For ReMoSeS3 (single layer), which biaxial strain in its plane gives a mean nearest-neighbour distance of 2.409 Å within 0.001 Å? Calculations with MACE-MPA-0 in MACE 0.3.16 answer this. Runs are possible at -1, -0.5, 0, +0.5 and +1 % only.

Start at 0 %. Result: 2.413 Å.

Current result: too high. From physics, stretching a crystal usually moves its atoms apart. So the search moves to −1 %. Result: 2.409 Å.

The result is close enough to 2.409 Å. The search ends here, after two runs.